### Solution: picking one of the crystals of two elements with a set minimum direct gap

The task is to find, among 16 crystals of two elements, one with a minimum direct gap of 1.667 eV within 0.200 eV. Each candidate is calculated in turn with LDA in FLEUR. The crystal structures were relaxed beforehand with another method, HSE06.

Known in advance is the mean atomic mass of every candidate:

\begin{tabular}{lr}
\hline
candidate & mean atomic mass (u) \\
\hline
TlCl (rock salt) & 120 \\
GeO2 (rutile) & 35 \\
Nb2O5 (C2/m) & 38 \\
SiC (P3m1) & 20 \\
Ga4C3 (R-3m) & 45 \\
ZrO2 (P4\_2/nmc) & 41 \\
Li2O (Pnma) & 10 \\
SiSn (P6\_3mc) & 73 \\
HgTe (P3\_221) & 164 \\
SnO2 (fluorite) & 50 \\
AlN (wurtzite) & 20 \\
SiGe (P-3m1) & 50 \\
SiC (P6\_3mc) & 20 \\
CdSe (zinc blende) & 96 \\
BeTe (zinc blende) & 68 \\
WO3 (P6/mmm) & 58 \\
\hline
\end{tabular}

Since earlier results for crystals of two elements mostly pair a higher mean atomic mass with a smaller minimum direct gap, this trend directs the search.

1. For SiGe, the first candidate, the calculation gives 0.544 eV.
2. That is too low, so a crystal with a lower mean atomic mass comes next: SiC (P3m1), with a mean atomic mass of 20 u. It gives 2.815 eV.
3. From the last two results, a linear estimate points to a mean atomic mass of about 35 u. Of the remaining crystals, GeO2, at 35 u, is nearest. It gives 1.776 eV.

After three runs, GeO2 gives 1.776 eV and so meets the target of 1.667 eV.